## Among crystals of space group P-42m that contain arsenic, one crystal with the wanted volume per atom

Which of 10 crystals of space group P-42m that contain arsenic has a volume per atom of 23.5 Å³, within 0.4 Å³? The volume per atom is calculated with r2SCAN in VASP, one candidate at a time. Each candidate's mean atomic mass is known from the outset and appears in the table below.

| candidate | mean atomic mass (u) |
|---|---|
| In4SbAs2P | 95.23 |
| Cu3AsSe2S2 | 60.95 |
| Ga4SbAs2P | 72.68 |
| Mg2ZnAs2P4 | 43.08 |
| Al4SbAsN2 | 41.58 |
| Mg5CdAs4 | 53.36 |
| AlIn7As8 | 89.38 |
| In4SbAsP2 | 89.74 |
| MgCd5As4 | 88.60 |
| Al4Bi2SbAs | 90.32 |

In crystals of space group P-42m that contain arsenic, as earlier calculations show, a higher mean atomic mass mostly coincides with a larger volume per atom. The search takes this tendency as its guide.

For Cu3AsSe2S2, the first crystal examined, the result is 19.8 Å³. The result falls short of the target, and the search turns to a higher mean atomic mass. The choice is Ga4SbAs2P, at 72.68 u, which yields 23.5 Å³. With this value close to 23.5 Å³, the search has found its crystal after two runs.